At what pressure does the minimum optical phonon frequency of SrCaSi (Pnma) reach 89.0 cm⁻¹, within 0.8 cm⁻¹? Calculations with PET-OMAD-S in UPET 0.3.1 answer this. The choice of setting is limited to 0, 2, 4 and 8 GPa.

We start at 0 GPa and get 72.7 cm⁻¹. The result is too low, and the first run sat at the edge of the range. So only one direction is left. Running 4 GPa gives 86.0 cm⁻¹. The value is still short of the target, though moving the right way. The next run, at 8 GPa, gives 89.0 cm⁻¹. Close enough to the target of 89.0 cm⁻¹. The search ends after three runs.

The following table gathers the runs above in the order made.

| pressure (GPa) | min. optical phonon at Γ (cm⁻¹) |
|---|---|
| 0 | 72.7 |
| 4 | 86.0 |
| 8 | 89.0 |